Tuning the ionisation energy of AlInSbAs (P3m1) through the thickness of a film with (11-20) faces

The task is to find the thickness of a film with (11-20) faces at which AlInSbAs (P3m1) has an ionisation energy of 5.080 eV. A deviation of 0.010 eV is allowed. Each run uses PBE in the unnamed code. The runs are limited to 6.6, 10.9, 15.3 and 19.7 Å.

The first setting tried is 10.9 Å. It yields 4.956 eV. Too low so far. A single run cannot show the direction. We therefore try 15.3 Å, which gives 4.844 eV. The last change made things worse. The next setting is 6.6 Å, on the opposite side. It yields 5.079 eV. The result agrees with 5.080 eV within the tolerance. The search ends after three runs.